**Picking out one of the films that contain gallium by its ionisation energy**

Our goal is an ionisation energy of 4.78 eV, within 0.05 eV, among 9 films that contain gallium. We compute the ionisation energy of one candidate after another with PBE in SIESTA 5.4.2. The calculations start from crystal structures that LDA has already relaxed. Previous calculations supply the band gap for all candidates, which the table shows.

| candidate | crystal structure | film | band gap (eV) |
|---|---|---|---|
| GaAlSb2(11-20) | R3m | 4.3 Å | 1.312 |
| Ga2AsP(11-20) | R3m | 5.8 Å | 0.238 |
| GaAgO2(11-20) | P3m1 | 6.2 Å | 0.893 |
| InGaZnO4(11-20) | R3m | 6.6 Å | 1.812 |
| Ga2O3(100) | C2/m | 17.7 Å | 2.390 |
| Ga3AlAs4(010) | Cm | 7.9 Å | 1.547 |
| Ga2GeTe(11-20) | R3m | 4.2 Å | 1.226 |
| Ga3As2N(11-20) | P3m1 | 3.7 Å | 2.189 |
| AlGa4As3P2(11-20) | R3m | 3.9 Å | 1.777 |

For films that contain gallium, earlier results link a larger band gap to a higher ionisation energy in most cases. We let this steer the search.

Our first choice, AlGa4As3P2(11-20), yields 5.31 eV.

Too high. A smaller band gap should help, so we try GaAlSb2(11-20) (1.312 eV) and get 4.80 eV.

This crystal meets the requirement, and we end the search.